The task is to find the biaxial strain in the (100) plane at which the density of Hf2CN (P4/mmm) reaches 12.81 g/cm³, within 0.03 g/cm³. We answer this with PET-MAD-S 1.6 calculations in UPET. The available settings are 0, +1, +2 and +3 %. Calculations at any other setting cannot be requested.

A first run at 0 % yields 13.19 g/cm³. The current value is too high. Since stretching a crystal usually lowers its density, the next setting has to lie on the side that corrects this, which is +2 %. It gives 12.82 g/cm³. With that, the target is reached within the tolerance and the workflow stops.